The aim is a lattice parameter c of 8.268 Å for KLaSn2O6 (P4/mmm), within 0.003 Å, by changing the share of Sn replaced by Zr. Each setting was calculated with PBE, using the unnamed plane-wave code. Since the calculations can only be done at 0, 25, 50, 75 and 100 %, the question really comes down to which of these settings gets closest.

I started at 100 %, which gives 8.372 Å.
Starting at an extreme setting has a useful consequence here: the value was too high, so every remaining candidate lies on the same side. The next run used 50 % and returned 8.290 Å.
A straight line through the last two runs reaches the target at about 37 %. The nearest setting available is 25 %, which gives 8.267 Å.
Since this is within the tolerance, the search is finished, with three runs in total.